### Search among films with (010) faces for a target maximum atomic spin moment

Which of 11 films with (010) faces has a maximum atomic spin moment of 3.338 μB, within 0.200 μB? I calculated the maximum atomic spin moment with PBE in the unnamed code, one candidate at a time. Earlier calculations give the mean nearest-neighbour distance of all candidates, as listed below.

| candidate | crystal structure | film | mean nearest-neighbour distance (Å) |
|---|---|---|---|
| KEuAl2Au2(010) | Cm | 4.9 Å | 2.79 |
| FeCoB2(010) | P2_1/m | 4.5 Å | 1.94 |
| Fe6CoCu(010) | – | 8 Å, Cu at the surface | 2.43 |
| CoAs(010) | Pnma | 7.0 Å | 2.29 |
| MnZnPd4(010) | P2_1/m | 4.1 Å | 2.58 |
| VFeB2(010) | Amm2 | 4.5 Å | 1.94 |
| BaMnCoGe2(010) | Fdd2 | 5.3 Å | 2.57 |
| NaLaNi2O4(010) | Amm2 | 3.6 Å | 1.97 |
| MnFe2Co(010) | Imm2 | 8.1 Å | 2.41 |
| Fe3CoNiPd(010) | Amm2 | 5.6 Å | 2.49 |
| CrSb2(010) | Pnnm | 6.9 Å | 2.76 |

For films with (010) faces, earlier results indicate that a larger mean nearest-neighbour distance mostly goes with a larger maximum atomic spin moment, and I chose the candidates with this in mind. For the first candidate, MnFe2Co(010), the maximum atomic spin moment is 3.069 μB. The result lies below the target, so the next candidate was Fe6CoCu(010), with a larger mean nearest-neighbour distance of 2.43 Å. Its result is 2.726 μB. The result for Fe6CoCu(010) moved away from the target, against the rule of thumb, so the mean nearest-neighbour distance is not all that counts. I continue the search. Since the result is too low, the next candidate has a larger mean nearest-neighbour distance. I chose BaMnCoGe2(010) (2.57 Å), which gives 3.400 μB. This crystal meets the target of 3.338 μB, and I ended the search here.